Adjusting pressure to reach a target volume per atom in PtSi (Pnma)

At which pressure does the volume per atom of PtSi (Pnma) reach 14.36 Å³, within 0.04 Å³? We answer this with calculations using LDA in SIESTA. The available settings are 0, 3, 6 and 12 GPa. Values between them cannot be run.

Starting at 0 GPa, the calculation gives 14.75 Å³. At this point the result is too high. It is known that pressure lowers the volume per atom. Applying this, the next setting is 3 GPa, and the run gives 14.54 Å³.

A straight line through the last two runs reaches the target at about 5.6 GPa. The nearest available setting is 6 GPa, and it gives 14.35 Å³. The result meets the target of 14.36 Å³ within the tolerance. The search stops here.